Using r2SCAN in VASP, we look for the biaxial strain in the (0001) plane that gives WMo2 (CdI2 type) a Fermi velocity of 7.50 ×10⁵ m/s, within 0.04 ×10⁵ m/s. For this question the available settings are 0, +1.2, +2.4 and +3.6 %, and the answer must be drawn from among them.

At 0 %, the starting point, the result is 8.01 ×10⁵ m/s.
The first run used a setting at one end of the available range, and its value came out too high. Only the settings on one side of it therefore remain, and the next is +2.4 %, which gives 7.50 ×10⁵ m/s.
With this result inside the tolerance, the search is complete. It took two runs.